Search over biaxial strain in the (10-10) plane for a specified mean nearest-neighbour distance of AlBAsN (R3m)

At what biaxial strain in the (10-10) plane does AlBAsN (R3m) have a mean nearest-neighbour distance of 1.784 Å, within 0.001 Å? This is determined by calculation, using PBEsol in VASP 6.6.1. Runs are limited to -2.25, -1.5, -0.75 and 0 %, and no intermediate settings are available.

At 0 % the result is 1.791 Å.

With the current result too high, the search moves to -0.75 %, because stretching a crystal usually moves its atoms apart. The new value is 1.784 Å.

This is within tolerance of the target, so the search ends after two runs.